Ga3AlN4 (P-43m) with the strain along [111] under uniaxial stress varied to match a required band gap

Using HSE06@PBE in GPAW 26.7.0, we searched for the strain along [111] under uniaxial stress at which the band gap of Ga3AlN4 (P-43m) equalled 3.407 eV within 0.001 eV. The structures used here had first been relaxed with a different method, PBE. The available settings were -1, -0.5, 0, +0.5 and +1 %, and no calculations were made between or beyond them.

Starting at −0.5 %, we found 3.405 eV. The value was too low. Since one run could not tell us the direction, we tried +0.5 % next and obtained 3.361 eV. The direction had been wrong. A run at −1 %, on the other side, gave 3.407 eV. The result was close enough to 3.407 eV, within the tolerance, and the search stopped here.